**Screening crystals that contain zirconium for a target minimum direct gap**

The question is which of 9 crystals that contain zirconium reaches a minimum direct gap of 2.18 eV, within 0.10 eV. We answer it by calculating one candidate after the other with PBE+rVV10L in VASP.

We start from values of volume per atom that were already calculated for every candidate:

| candidate | structure | volume per atom (Å³) |
|---|---|---|
| ZrHfSiGeO8 | I-4m2 | 11.4 |
| ZrCdBr2O2 | P4mm | 19.6 |
| ZrHfO4 | P-4m2 | 11.2 |
| Ba3ZrHf2O9 | P4/mmm | 14.8 |
| ZrO2 | P2_1/c | 11.9 |
| PbZrO3 | cubic perovskite | 14.5 |
| ZrO2 | fluorite | 11.1 |
| ZrTiPb2O6 | P4/mmm | 13.4 |
| ZrSe2 | CdI2 type | 25.6 |

To choose the next candidate, we use a trend seen in earlier results for crystals that contain zirconium: where the volume per atom is larger, the minimum direct gap is mostly smaller. The first candidate is ZrO2 (P2_1/c), and its minimum direct gap comes out as 3.64 eV. The value lies above the target. Moving to a larger volume per atom, we calculate ZrCdBr2O2, whose volume per atom is 19.6 Å³, and get 1.37 eV. This is too low, so we turn to a crystal with a smaller volume per atom: Ba3ZrHf2O9, whose volume per atom is 14.8 Å³. It gives 3.51 eV. After three runs, the search ends without a match. Taken together, the results so far and the rule that guided the search place the wanted crystal at a volume per atom between 14.8 Å³ and 19.6 Å³, yet none of the untried candidates falls in that range. The closest result was that of ZrCdBr2O2, at 1.37 eV.